TiCdCl6 (single layer): adjusting the share of Cl replaced by Br to set the band gap

The task is to find the share of Cl replaced by Br that gives TiCdCl6 (single layer) a band gap of 1.94 eV within 0.04 eV. Each run is a PBEsol calculation in Quantum ESPRESSO 7.5. Calculations can only be done at 0, 16.7, 50, 83.3 and 100 %.

The first run is at 50 % and gives 1.66 eV.
That is too low, and one run does not show which way to go, so the second run is at 100 %. It gives 1.45 eV.
The direction was wrong. A run on the other side, at 16.7 %, gives 1.82 eV.
That moved toward the target without reaching it, so the next run is at 0 %. It gives 2.03 eV.
Settings 0 % and 16.7 % are neighbours, and their results enclose 1.94 eV. Neither is close enough. The nearest result is 2.03 eV, from 0 %. Drawing a straight line between the two, the target would be reached near 7 %.